Calculations with r2SCAN in VASP 6.6.1 were used to find, among 14 crystals of space group Cm, one whose minimum direct gap is 0.69 eV, within 0.10 eV. One candidate was calculated at a time. Earlier calculations have already provided the formation energy of every candidate. These values are listed here:

| candidate | formation energy (eV/atom) |
|---|---|
| MgZnCd2Se4 | −0.938 |
| InBiO3 | −1.524 |
| Al3InAsP3 | −0.620 |
| Zr2Ti2SeS7 | −1.608 |
| Lu2NbAlO7 | −3.480 |
| GeSnTe2 | −0.137 |
| Mg3Cd2Te3Se2 | −0.968 |
| MgTaVO6 | −2.872 |
| Al6GaSbAs6 | −0.537 |
| CrW3O12 | −2.064 |
| Ga3In4AsP6 | −0.410 |
| ZrSn2Pb3O9 | −2.005 |
| Al3InSb3As | −0.301 |
| ZnHgSnTe3 | −0.228 |

The candidates were chosen with the help of earlier results for crystals of space group Cm, in which a higher formation energy mostly goes together with a smaller minimum direct gap.

The first candidate taken was InBiO3, and its minimum direct gap came out as 3.47 eV. The result exceeded the target, and ZnHgSnTe3, whose formation energy was −0.228 eV/atom, was chosen for its higher formation energy. It gave 1.27 eV. To bring the result down, GeSnTe2 was taken next, as its formation energy of −0.137 eV/atom is higher. It gave 0.59 eV. This agrees with the target of 0.69 eV within the tolerance, and the search was concluded with this crystal. In total, three runs were made.